Question: at which thickness of a film with (100) faces does the density of states near the Fermi level of Ni4WMo (C2/m) reach 1.9 states/eV per atom, within 0.1 states/eV per atom? We answer it with calculations using PBEsol in VASP. The available settings are 3.8, 7.6, 11.4 and 15.2 Å. There are no runs at any other setting.

The first run is at 7.6 Å and gives 1.1 states/eV per atom. Too low, and one run alone gives no direction. At 15.2 Å the result is 0.9 states/eV per atom.

The result moved away from the target. So we try 3.8 Å instead, on the opposite side: 1.9 states/eV per atom. This lies within the tolerance of the target, and the search is done.